Calculations with GPAW 26.7.0 at the revPBE level are used to find the strain along [0001] under uniaxial stress at which Sc2AlBiO6 (R3) has a band gap of 2.63 eV ± 0.01 eV. Crystal structures were relaxed with PBEsol before these calculations. The permitted settings are -2, -1, 0, +1 and +2 %. No other values can be requested.

The search starts at 0 %, which gives 2.59 eV. Too low. To find the direction, the next run is made at -2 %, giving 2.50 eV. A linear estimate based on the last two runs gives +0.9 %. The closest available setting is +1 %. It yields 2.63 eV. This value meets the target within the tolerance, and the search is finished after three runs.